We sought the biaxial strain in its plane at which the electron affinity of Bi3SbTe6 (single layer) reached 4.0 eV to within 0.1 eV, using PBEsol calculations in GPAW. The search was limited to the settings for which runs were possible, namely -2.4, -1.2, 0, +1.2 and +2.4 %.

The first run, at 0 %, gave 4.4 eV. The result exceeded the target. To find the direction, a second run followed at −1.2 %, which gave 4.2 eV. From a straight line through the last two points, the target lay at about −2.4 %. The run at −2.4 %, the nearest setting, gave 4.0 eV. The value was within the tolerance, which ended the search.